# Searching over pressure for a target heat capacity at 300 K in Li2AuSn (F-43m)

For Li2AuSn (F-43m) I wanted the pressure at which the heat capacity at 300 K reaches 22.5 J/(K·mol of atoms), within 0.1 J/(K·mol of atoms). I searched for it with PET-OMAD-S calculations in UPET. Runs can be done at 0, 4, 8 and 16 GPa and at no other setting.

At 0 GPa, the first run gave 23.5 J/(K·mol of atoms). Starting from the extreme setting gave a result above the target, so there was only one direction left to go. I moved to 8 GPa, and the result was 22.4 J/(K·mol of atoms). Since this lies within the tolerance, no further runs were needed. The search took two runs in total. Interpolating between the runs, I estimate that exactly 22.5 J/(K·mol of atoms) would be reached at about 7.27 GPa.